The target is a band gap of 3.65 eV, with a tolerance of 0.20 eV, and the candidates are 10 crystals that contain zirconium. Their band gap is calculated one by one with r2SCAN in the unnamed code.

The formation energy of each candidate, known from earlier calculations, is listed in the table below.

```
candidate	structure	formation energy (eV/atom)
ZrTiO4	Pmma	-3.44
Zr3HfO8	R-3m	-3.70
ZrNi2Si2	I4/mmm	-0.85
ZrHfIn2N4	Imma	-0.85
ZrNbN2	P-6m2	-1.57
Ba2ZrTiO6	Fm-3m	-3.51
Zr2TiSnO8	Pmma	-3.11
ZrTiN2	Cm	-1.89
Zr4C3N	Pm-3m	-1.33
SrZrAl2O6	R32	-3.29
```

For crystals that contain zirconium, it is known from earlier results that the formation energy and the band gap mostly move in opposite directions: those with a higher formation energy tend to have a smaller band gap. This served as a guide in choosing. The first candidate is ZrHfIn2N4, and its band gap comes out as 0.00 eV. With the result too low, SrZrAl2O6 is chosen next for its lower formation energy of -3.29 eV/atom. It gives 3.99 eV. The last two results define a straight line that reaches the target at a formation energy of about -3.08 eV/atom. Of the candidates not yet calculated, Zr2TiSnO8 (-3.11 eV/atom) is closest, and its result is 2.37 eV. At this point the search comes to an end without a match. Taken together, the results so far and the rule that guided the search place the wanted crystal at a formation energy between -3.29 eV/atom and -3.11 eV/atom, yet none of the candidates not yet tried falls in that interval. The closest result was that of SrZrAl2O6, at 3.99 eV.